### A worked search: density of states near the Fermi level across crystals of space group P-6m2 that contain iridium

Among 10 crystals of space group P-6m2 that contain iridium, we look for a density of states near the Fermi level of 0.33 states/eV per atom. Anything within 0.02 states/eV per atom will do. The density of states near the Fermi level comes from PBE calculations in GPAW, done for one candidate after another. Each candidate's volume per atom is known from earlier calculations. The table lists them.

| candidate | volume per atom (Å³) |
|---|---|
| GaIr2As | 16.674 |
| GaIr2Sb | 18.294 |
| Al6CuIr | 15.667 |
| Al3Cu3Ir2 | 14.860 |
| Mn6NiIr | 11.287 |
| Ir3Mo | 14.706 |
| Co2PdIrGe2 | 13.692 |
| CuIr3 | 14.058 |
| Ni2Ir2SiGe | 12.784 |
| GaIr2Bi | 19.382 |

For crystals of space group P-6m2 that contain iridium, past results show a trend. When the volume per atom is larger, the density of states near the Fermi level is mostly lower. We let this guide the search.

We begin with Mn6NiIr. Its calculated density of states near the Fermi level is 0.83 states/eV per atom.

Too high, so the next pick has a larger volume per atom. That is Al6CuIr, at 15.667 Å³, and it comes out at 0.34 states/eV per atom.

This crystal is the one we were looking for.